**Searching among crystals that contain germanium for a given longitudinal speed of sound**

The task is to find, among 9 crystals that contain germanium, a crystal whose longitudinal speed of sound is 5.509 km/s, with a tolerance of 0.100 km/s. Each candidate is calculated in turn using PET-OMAD-S in UPET 0.3.1.

As a guide, the table below shows the mean atomic mass of each candidate, known beforehand.

| candidate | structure | mean atomic mass (u) |
|---|---|---|
| Ge3PbSe4 | Pm-3m | 92.6 |
| CsGeI3 | R3m | 117.2 |
| Li2CdGe2Sn | R3m | 65.0 |
| Mg2Ge | antifluorite | 40.4 |
| GeSnO4 | I4_1/a | 42.6 |
| Ge3SnSe2S6 | R-3m | 57.2 |
| ZrSi3Ge3C | P3m1 | 50.7 |
| Si3GeSnPb3 | Cm | 112.1 |
| WGe3O8 | Immm | 44.1 |

Earlier results for crystals that contain germanium show that those with a higher mean atomic mass mostly have a lower longitudinal speed of sound. This guides the choice of the next candidate.

We start with Ge3SnSe2S6. Its longitudinal speed of sound is 4.420 km/s. As the result lies below the target, the next choice is Mg2Ge, with a lower mean atomic mass of 40.4 u. It gives 5.526 km/s. Since this agrees with 5.509 km/s, the crystal sought has been found, after two runs.